Finding the strain along [110] under uniaxial stress that gives MgSiP2 (I-42d) the band gap we want

This example shows how to search for the strain along [110] under uniaxial stress that brings the band gap of MgSiP2 (I-42d) to 1.21 eV, within 0.01 eV. Each run is a PBEsol calculation in VASP 6.6.1. Runs are possible at -4.5, -3, -1.5 and 0 %, and at no other settings in between or beyond these.

Our first calculation is at 0 %. The result is 1.15 eV. Because the first run was already at an extreme setting and came out too low, only settings in the other direction remain. We therefore move to -1.5 %, which gives 1.21 eV. This is within the tolerance, so the search ends here.